We sought the share of In replaced by Sc at which the density of InN (zinc blende) reached 4.21 g/cm³ to within 0.20 g/cm³, using AM05 calculations in SIESTA 5.4.2. The search was limited to the settings for which runs were possible, namely 0, 25, 50, 75 and 100 %.

We started at 25 %, which gave 5.99 g/cm³. Too high, with no direction known from one run: the next run was at 50 % and gave 5.19 g/cm³.

A straight line through the last two runs reached the target at about 81 %. The nearest available setting was 75 %, which gave 4.34 g/cm³. That result lay close enough to the target of 4.21 g/cm³, so no further runs were made.